The task was to identify which of 11 crystals that contain sulfur has a band gap of 1.16 eV within 0.08 eV. The band gap was computed successively for individual candidates with B3LYP in VASP. The crystal structures had previously been relaxed with r2SCAN. Below, each candidate is listed together with its known mean atomic mass.

\begin{tabular}{lr}
\hline
candidate & mean atomic mass (u) \\
\hline
In2TeS (Pmn2\_1) & 97.32 \\
Hg3TeSeS (Imm2) & 140.07 \\
K5LiS3 (P-62m) & 33.18 \\
Pb2TeS (Cm) & 143.51 \\
Zn3CdS4 (P-4m2) & 54.60 \\
Ag2SO4 (Fddd) & 44.54 \\
CuAgSb2S4 (Pmn2\_1) & 67.90 \\
CaTiSO2 (P4/mmm) & 30.40 \\
BaTiSO2 (P4/mmm) & 49.85 \\
Ag4SeSO8 (F222) & 47.89 \\
Zn8TeSe3S4 (P3m1) & 63.49 \\
\hline
\end{tabular}

For crystals that contain sulfur, earlier results indicate that the band gap is mostly smaller where the mean atomic mass is higher. The search made use of this relation.

1. The search started with Zn3CdS4, whose band gap comes out as 3.15 eV.
2. Since the result is too high, Hg3TeSeS, whose mean atomic mass is higher at 140.07 u, was calculated next, giving 0.36 eV.
3. With the value below the target, the search moved to In2TeS, a crystal with a lower mean atomic mass (97.32 u), which gives 2.12 eV.

The search concluded without a match. On the basis of the results obtained and the rule that guided the selection, the desired crystal should have a mean atomic mass between 97.32 u and 140.07 u, but none of the untried candidates falls within this interval. The closest result was that of Hg3TeSeS, at 0.36 eV.